Target: a volume per atom of 11.87 Å³ ± 0.01 Å³ for ScInN2 (P4/mmm). Runs with r2SCAN+rVV10 in VASP vary the pressure until the target is met. Runs are possible only at 0, 1.5, 3 and 4.5 GPa.

We start at 0 GPa and get 12.04 Å³. The value so far is too high. Since pressure lowers the volume per atom, the next run uses 3 GPa. It gives 11.87 Å³. The result is close enough to the target of 11.87 Å³. The search stops here.